Target: a strain normal to the plane of -0.70 % ± 0.20 % for Na2Li3F5 (I4/mmm), by adjusting the biaxial strain in the (001) plane. Calculations: PBE, CP2K. Settings available for runs: -3, -1.5, +1.5 and +3 %. Intermediate values are not covered.

At -3 %, the calculation gives 1.70 %. A crystal that is stretched in a plane usually gets thinner across it. With the value so far too high, the search continues at +1.5 %, which yields -0.75 %. This matches the target of -0.70 % within tolerance. The search stops after two runs. An interpolation between the runs puts the exact value of -0.70 % at about +1.41 %.